The mean nearest-neighbour distance of GaInSbAs (Pmm2) is to reach 2.6393 Å, within 0.0007 Å, by a suitable choice of strain along [010] under uniaxial stress. Calculations with PBE in CP2K find it. Only the settings -1, 0, +1 and +2 % can be used for runs.

Start at +2 %: the result is 2.6440 Å.

With the value too high and given that stretching a crystal usually moves its atoms apart, the search moves to 0 %. Result: 2.6350 Å.

A straight line through the last two runs reaches the target at about +1.0 %. The nearest available setting is +1 %, which gives 2.6395 Å.

Close enough to 2.6393 Å, within the tolerance. Done.